Tuning the lattice parameter a of GaP (zinc blende) by adjusting the pressure

Calculations with PBEsol, run in Quantum ESPRESSO 7.5, are used to find the pressure that brings the lattice parameter a of GaP (zinc blende) to 5.4387 Å, allowing 0.0070 Å either way. Any answer has to come from a short list, since runs are available at 0, 2, 4 and 8 GPa and nowhere in between.

A first calculation at 4 GPa comes out at 5.3600 Å.

Because pressure usually shortens the lattice parameters, a value that is too low points towards 0 GPa. Running that setting yields 5.4380 Å. That is within the tolerance, so the search stops here.